# Films that contain tellurium screened by electron affinity

Task: among 10 films that contain tellurium, find one with an electron affinity of 3.72 eV, within 0.03 eV. The electron affinity is calculated one candidate at a time with TPSS in VASP. These calculations used structures already relaxed with PBE. Below, the band gap of each candidate, taken from earlier calculations.

| candidate | crystal structure | film | band gap (eV) |
|---|---|---|---|
| Mg5TeSe3S(100) | Imm2 | 8.6 Å | 2.2 |
| Ge2SnTe3(010) | Cm | 4.3 Å | 0.7 |
| Pb2TeSe(11-20) | R-3m | 9.0 Å | 1.1 |
| Cd5TeSe4(100) | I-4m2 | 4.5 Å | 1.8 |
| ZnHg2Te3(100) | Imm2 | 9.1 Å | 1.0 |
| Zn2TeSe(11-20) | P3m1 | 8.4 Å | 2.0 |
| Ge2BiSbTe5(010) | Cm | 12.3 Å | 0.7 |
| Sb4Te3Se3(010) | C2/m | 8.3 Å | 1.1 |
| Pb2TeS(110) | P4/mmm | 12.6 Å | 0.7 |
| ZnTe(11-20) | wurtzite | 8.7 Å | 2.2 |

Earlier results for films that contain tellurium show that a larger band gap mostly goes with a smaller electron affinity. This guides the choice. ZnHg2Te3(100) comes first, with an electron affinity of 4.14 eV. Too high. A crystal with a larger band gap comes next: Cd5TeSe4(100), at 1.8 eV. It gives 3.71 eV. With this result, the crystal sought is identified.